Adjusting biaxial strain in the (001) plane to reach a set in-plane stress for RhSb3 (Im-3)

For RhSb3 (Im-3), the biaxial strain in the (001) plane giving an in-plane stress of -3.0 GPa within 0.5 GPa is sought by calculation (revTPSS, VASP 6.6.1). The calculations can be done at -2.4, -1.2, +1.2 and +2.4 % and at no other settings.

At -2.4 % the first run gives -5.7 GPa. So far the value is too low. The next run uses -1.2 %, chosen because more stretching needs more tensile stress. It gives -2.7 GPa. That meets the target -3.0 GPa within tolerance. Search stopped after two runs. The interpolated setting for exactly -3.0 GPa is about -1.32 %.